Setting the volume per atom of ScAs (rock salt) by pressure

The goal is the pressure at which ScAs (rock salt) has a volume per atom of 18.82 Å³, to within 0.10 Å³. Each run uses PBE in CP2K 2026.2. The available settings are 0, 5, 10 and 15 GPa. No others can be computed.

A first calculation at 0 GPa gives 20.67 Å³. The result is too high, and pressure lowers the volume per atom. So 5 GPa is the next setting. It yields 19.61 Å³. A straight line through the last two results points to 8.7 GPa. The nearest setting we can use is 10 GPa. It gives 18.76 Å³. That is within the tolerance, so no further run is needed. Total: three runs.